# Screening crystals that contain silicon by minimum direct gap

The target is a minimum direct gap of 2.94 eV, within 0.20 eV, and the candidates are 14 crystals that contain silicon. Calculations with WC in Quantum ESPRESSO are run for one of them at a time. The geometry of each crystal comes from an earlier relaxation with r2SCAN.

The following table shows the mean atomic mass, which is known for every candidate.

```
candidate  structure  mean atomic mass (u)
Ca3SiSe         P3m1                 45.46
Ca3SiS          Imma                 36.08
KLaSiS4       P2_1/m                 47.76
SrAlSiH         P3m1                 35.92
Na2HgSiO4     C222_1                 42.33
SiGeO4         F-43m                 27.45
SrSi6N8         Imm2                 24.55
YInSi2O7          C2                 33.81
Li2SiO3       Cmc2_1                 14.99
YScSi2O7          C2                 27.46
ZrSiGeO6          P2                 31.99
SnSiO4          P321                 35.13
Ge2SiN4       P2_1/m                 32.77
Ca3SiSe         Imma                 45.46
```

For crystals that contain silicon, earlier results suggest that where the mean atomic mass is higher, the minimum direct gap is mostly smaller. That points us toward the next candidate.

1. For Ca3SiS, the first candidate, the minimum direct gap is 0.58 eV.
2. Since the value is too low, we pick a candidate with a lower mean atomic mass. That is SrSi6N8, at 24.55 u, which yields 3.57 eV.
3. A straight line through the last two results puts the target at a mean atomic mass of about 26.98 u. Of the remaining candidates, SiGeO4 comes nearest (27.45 u), and it gives 4.35 eV.
4. The result for SiGeO4 moved away from the target, against the rule of thumb, so the mean atomic mass is not all that counts. We continue with the search. Since the value is too high, we pick a candidate with a higher mean atomic mass. That is SnSiO4, at 35.13 u, which yields 2.35 eV.
5. If we draw a straight line through the last two results, the target falls at a mean atomic mass of roughly 32.86 u. The closest candidate left is Ge2SiN4, at 32.77 u, which yields 2.90 eV.

That matches the target of 2.94 eV, so this crystal is the one sought.